We're searching for the biaxial strain in the (0001) plane that gives CuScO2 (P6_3/mmc) a volume per atom of 12.386 Å³, plus or minus 0.030 Å³, by running rigid-ion Morse in LAMMPS 22 Jul 2025 at several settings. Runs exist for -1.6, -0.8, 0, +0.8 and +1.6 %. Those are the only settings we can pick from.

At 0 %, the first calculation comes out at 12.723 Å³. The value so far is too high. We know that stretching a crystal usually gives it more volume, so the next setting should lie on the side that corrects this. That points to -1.6 %, which gives 12.383 Å³. That meets the target of 12.386 Å³ within the tolerance. The search took two runs in total.